The task: find the thickness of a hydrogen-capped film with (100) faces at which SiGe (Pmma) has a band gap of 0.978 eV, to within 0.070 eV. Each run is a PBE calculation in CP2K. Keep in mind that runs can be done at 4, 7.9, 11.9 and 15.8 Å and nowhere in between.

The search begins at 7.9 Å, which gives 1.361 eV. We are too high, and a single run says nothing about the direction. So we also run at 4 Å, which gives 2.210 eV.

The value moved the wrong way. On the other side, at 11.9 Å, it is 1.012 eV. This meets the target within the tolerance, and the search ends.